For BaSrCa2Ti4O12 (I4/mmm), we want to find the biaxial strain in the (001) plane at which the density comes to 4.635 g/cm³, within 0.010 g/cm³. We answer this with calculations using PBE in the unnamed plane-wave code. It helps to know from the start that runs are possible only at 0, +1, +2 and +3 % and at no setting in between.

The search starts at 0 %, where the result is 4.705 g/cm³. Let us use what we know from physics. The current value is too high, and stretching a crystal usually lowers its density. That points us toward +1 %, and the calculation gives 4.641 g/cm³. This is within the tolerance, so we stop. In total the search needed two runs.